# Finding the pressure that gives La2H2C (I-4m2) a chosen density

This section looks for the pressure at which La2H2C (I-4m2) has a density of 4.70 g/cm³. A deviation of 0.06 g/cm³ is allowed. The calculations use PBEsol in Quantum ESPRESSO 7.5. We were limited to runs at 0, 2, 4, 6 and 8 GPa.

The first run, at 0 GPa, gives 3.86 g/cm³. So far the result is too low. Since pressure raises the density, the next setting should be 4 GPa. The run with 4 GPa gives 4.34 g/cm³.

The result is closer to the target, but not close enough. I continued in the same direction to 6 GPa. There the result is 4.60 g/cm³. The last step was in the right direction. More of the same change is needed. The run at 8 GPa gives 4.89 g/cm³. The settings 6 GPa and 8 GPa are neighbours. The target of 4.70 g/cm³ lies between their results. Neither result is within the tolerance. The closest one is 6 GPa, with 4.60 g/cm³. A straight line between the two results reaches the target at about 6.7 GPa.